**Which share of Rb replaced by Cs gives RbI (rock salt) the density we want**

Using PBEsol in Quantum ESPRESSO 7.5, we look for the share of Rb replaced by Cs at which RbI (rock salt) reaches a density of 3.68 g/cm³, allowing 0.01 g/cm³ either way. The available settings are 0, 25, 50, 75 and 100 %, and no others can be run.

The first run, at 75 %, gives 3.81 g/cm³. That is too high, and from one run we cannot tell which way to go, so the second run is at 100 %. It gives 3.88 g/cm³. A linear estimate from the last two runs gives about 29 %. The nearest setting we can use is 25 %, and it gives 3.68 g/cm³. This falls inside the tolerance, so the search is finished.